Calculations with Stillinger-Weber in LAMMPS 22 Jul 2025 are used to find the share of Se replaced by S for which WSe2 (single layer) attains a mean nearest-neighbour distance of 2.449 Å, to within 0.006 Å. The settings considered here are restricted to 0, 33.3, 50, 83.3 and 100 %.

Starting at 0 %, the calculation gives 2.511 Å.
The first calculation used the setting at one end of the range and gave a value above the target. The search was accordingly restricted to the remaining side, where 50 % yielded 2.438 Å.
The target is bracketed by 0 % and 50 %. At 33.3 %, which lies in between, 2.453 Å is obtained.
The result is therefore sufficiently close to the target of 2.449 Å, and no further runs were needed.